A value of the pressure is sought for which TaNb2V2N5 (R3m) has a lattice parameter c of 37.078 Å, within 0.010 Å. The lattice parameter c is calculated with PBE using VASP 6.6.1. Only the settings 0, 2, 4, 6 and 8 GPa can be used for runs.

A first calculation is made at 0 GPa, with the result 37.377 Å.

Because pressure usually shortens the lattice parameters, a value that is too high indicates on which side the search should continue. Accordingly, 4 GPa is tried next, and 37.229 Å is obtained.

On a straight line through the last two results the target lies near 8.1 GPa. This is approximated by 8 GPa, which gives 37.083 Å.

The target of 37.078 Å is thus reached within the tolerance, and the search ends here.